Finding a crystal with a given transverse speed of sound among crystals that contain mercury

Among 15 crystals that contain mercury, we look for a transverse speed of sound of 2.25 km/s with a tolerance of 0.02 km/s. The transverse speed of sound of each candidate is calculated with PBEsol in the unnamed code, one at a time.

The following table gives the volume per atom of the candidates, taken from earlier calculations.

| candidate | structure | volume per atom (Å³) |
|---|---|---|
| BeHg2S3 | Imm2 | 20.87 |
| CuAgHgSiTe4 | I-4 | 28.86 |
| Mg2ZnHgTe4 | I-42m | 32.16 |
| MgCdHgSe3 | P3m1 | 27.68 |
| ZnHgSeS | Pmm2 | 23.68 |
| Ga2HgTe4 | I-42m | 31.01 |
| ZnHgS2 | P6_3mc | 22.11 |
| MgCdHg3S5 | Imm2 | 24.62 |
| Cd4HgTe4Se | Imm2 | 32.99 |
| ZnHg3Te2S2 | Cm | 27.90 |
| CdHgS2 | Cm | 25.03 |
| Cu2HgSiSeS3 | Cm | 19.53 |
| Li2HgSiTe4 | I-42m | 29.64 |
| HgSe | wurtzite | 28.86 |
| MgCd2HgTe4 | I-4 | 34.03 |

The choice is guided by earlier results for crystals that contain mercury. In these, the crystals with a larger volume per atom mostly have a lower transverse speed of sound.

Starting with MgCdHg3S5, we obtain 1.65 km/s. This is too low, so the next candidate should have a smaller volume per atom. We take Cu2HgSiSeS3, whose volume per atom is 19.53 Å³. It gives 2.26 km/s. This matches the target of 2.25 km/s within the tolerance, so this crystal is the one we are looking for.